The biaxial strain in the (001) plane that brings NiPt3Si3Ge (Pm) to the wanted mean nearest-neighbour distance

The task is to find the biaxial strain in the (001) plane at which NiPt3Si3Ge (Pm) has a mean nearest-neighbour distance of 2.3978 Å, within 0.0005 Å. I use PBE calculations in CP2K for it. The available runs cover -1.6, -0.8, 0, +0.8 and +1.6 %, with nothing in between.

I start at 0 % and get 2.4005 Å. The value so far is too high. Since stretching a crystal usually moves its atoms apart, I move to −1.6 %, which gives 2.3955 Å.

Drawing a straight line through the last two results, I expect the target near −0.86 %. I run the nearest available setting, −0.8 %, and get 2.3981 Å. That result is close enough to 2.3978 Å, and the search ends after three runs.